The question for Ca2SiCO6 (R32) is at which biaxial strain in the (0001) plane its mean nearest-neighbour distance reaches 1.6237 Å, within 0.0005 Å. We answer it with PBE calculations in SIESTA 5.4.2. Only the settings -1.2, 0, +1.2 and +2.4 % are available for runs.

The first run, at +2.4 %, gives 1.6347 Å. Our current value was too high. Physics helps here: stretching a crystal usually moves its atoms apart. That fixes the side of the next setting, +1.2 %, and the run there gave 1.6310 Å. A straight line through the last two runs reaches the target at about −1.2 %. The nearest setting available is −1.2 %, and it gives 1.6239 Å. The value is within the tolerance, and we stopped the search at this point, after three runs in total.